Search over pressure for a chosen mean nearest-neighbour distance of SrMnSn (P4/nmm)

Using r2SCAN in VASP 6.6.1, I search for the pressure that gives SrMnSn (P4/nmm) a mean nearest-neighbour distance of 3.040 Å, with a tolerance of 0.002 Å. The available settings are 0, 0.5, 1, 1.5 and 2 GPa. I cannot run the calculation at any other value.

The run at 1 GPa comes first and gives 3.020 Å. So far the result has been too low. Pressure usually brings the atoms closer together, which is why I chose 0.5 GPa for the next run. The result was 3.029 Å. From the last two runs, a linear estimate gives roughly −0.11 GPa. I use 0 GPa, as close as the settings allow, and get 3.039 Å. The value is within the tolerance, which completes the search in three runs.